This search goes through 13 films with (001) faces to find an electron affinity of 4.32 eV, within 0.10 eV. We calculate the electron affinity with PBEsol in GPAW for one crystal at a time. For each candidate, the band gap is already known from earlier calculations:

| candidate | crystal structure | film | band gap (eV) |
|---|---|---|---|
| CsCl(001) | rock salt | 13.8 Å | 4.73 |
| SiGe2H(001) | – | 10 Å, H-capped, H at the surface | 0.88 |
| CrO2(001) | P4_2/mnm | 5.8 Å | 0.57 |
| HfTiTeO3(001) | – | 7 Å, Te at the surface | 0.49 |
| BaCl2(001) | Pnma | 9.4 Å | 5.27 |
| Rb2CaH3Cl(001) | – | 15 Å, Cl at the surface | 3.37 |
| LuAgSe2(001) | P2_12_12_1 | 13.4 Å | 1.03 |
| SiGe(001) | C2/c | 5.6 Å, H-capped | 2.06 |
| SrPbF4(001) | – | 8 Å, Sr at the surface | 4.41 |
| RbCl(001) | rock salt | 9.8 Å | 4.81 |
| TaAlSeO3(001) | – | 10 Å, Se at the surface | 1.16 |
| BiSeCl(001) | Pnma | 15.0 Å | 1.61 |
| Si5Se2O8(001) | – | 9 Å, Se at the surface | 2.54 |

Among films with (001) faces, a larger band gap mostly goes with a smaller electron affinity, as earlier results show. The search uses this to choose its candidates.

The first candidate, SrPbF4(001), gives 1.81 eV.

Too low, so we pick a crystal with a smaller band gap, namely BiSeCl(001) at 1.61 eV. It yields 4.32 eV.

This crystal is therefore the one the search looks for.